# Search over share of Te replaced by S for a chosen Poisson's ratio of ZnHg2Te3 (Imm2)

The target is a Poisson's ratio of 0.3529 for ZnHg2Te3 (Imm2), with a tolerance of 0.0010. The setting varied is the share of Te replaced by S. Each run uses PET-MAD-S 1.6 in UPET 0.3.1. Calculations are available only at 0, 33.3, 66.7 and 100 %.

The search starts at 0 %. The result is 0.3317. The first run used an extreme setting. Its value was too low. Only settings on one side remain. The next run uses 66.7 %. It gives 0.3526. The tolerance is met. The search took two runs in total.